Screening films that contain phosphorus by electron affinity

Using PBE+D3(BJ) in SIESTA, I calculate the electron affinity of 9 films that contain phosphorus one at a time until one gives 3.847 eV within 0.030 eV. The calculations start from structures previously relaxed with PBE. From earlier calculations, I already have the band gap for every candidate:

| candidate | crystal structure | film | band gap (eV) |
|---|---|---|---|
| Ga2In3As3P2(11-20) | R3m | 8.4 Å | 1.2 |
| Al2Ga3As4P(11-20) | R3m | 4.0 Å | 1.9 |
| Al4InAs2P3(11-20) | R3m | 8.0 Å | 1.3 |
| AlGaPN(11-20) | R3m | 5.3 Å | 0.7 |
| AlGa2As2P(11-20) | P3m1 | 8.0 Å | 1.2 |
| Al2GaAsP2(010) | Imm2 | 17.8 Å | 1.0 |
| LiPN2(110) | I-42d | 6.4 Å | 3.0 |
| Al3GaAs3P(11-20) | R3m | 10.0 Å | 0.9 |
| AlGa2B2P5(11-20) | R3m | 3.6 Å | 1.4 |

My choice was guided by earlier results for films that contain phosphorus. In these, a larger band gap mostly comes with a smaller electron affinity. Al3GaAs3P(11-20) comes first, and its electron affinity is 4.305 eV. To bring the value down, I pick AlGa2B2P5(11-20), with a larger band gap (1.4 eV), and get 3.975 eV. Too high, so next comes Al2Ga3As4P(11-20) with a larger band gap of 1.9 eV, giving 3.513 eV. The search ends here with no match. Judging by what I have computed and by the rule I followed, the band gap should lie between 1.4 eV and 1.9 eV. Among the candidates I have not yet tried, none lies there. Of all the crystals I did compute, AlGa2B2P5(11-20) came closest, with 3.975 eV.